Setting the lattice parameter b of TiTaO4 (Cmmm): a search over pressure

Search over pressure for TiTaO4 (Cmmm). Goal: lattice parameter b 6.7489 Å ± 0.0050 Å. Each run uses PBEsol in GPAW 26.7.0. Runs are available only at 0, 2.5, 5, 7.5 and 10 GPa.

Run 1 at 2.5 GPa yields 6.7270 Å. Current result: too low. Because pressure usually shortens the lattice parameters, the search moves to 0 GPa. Result: 6.7524 Å. The target was 6.7489 Å. This result is within tolerance, and the search stops here.